The share of Co replaced by Cu required for Co5Pd (P4/mmm) to have a distance to the site's neighbours of 2.5760 Å, within a tolerance of 0.0030 Å, is found through a series of MACE-MPA-0 calculations in MACE 0.3.16. Runs can be carried out at 0, 5, 10 and 20 %, and at no other setting.

The opening run is made at 10 % and gives 2.5387 Å. As the value falls short of the target and the direction of change is not yet known, a further run at 0 % is made. It yields 2.5154 Å. The last step moved in the wrong direction, so the next run is made on the other side, at 20 %. It gives 2.5747 Å. With the result inside the tolerance, the search is complete after three runs.